The question is which strain along [001] under uniaxial stress gives Cs2SnPbBr6 (Fm-3m) a mean nearest-neighbour distance of 3.1558 Å, to within 0.0008 Å, and it is answered by r2SCAN calculations in VASP 6.6.1. Calculations are available only at -0.8, 0, +0.8 and +1.6 %, so the answer has to be chosen from among these settings.

At 0 %, the first run gives a value of 3.1667 Å. As the value we have is too high, we use the fact that stretching a crystal usually moves its atoms apart to decide where to go next. This points to −0.8 %, for which the calculation gives 3.1555 Å. This is within the tolerance, so the search ends here after two runs. By interpolation between the runs, the exact target of 3.1558 Å corresponds to about −0.779 %.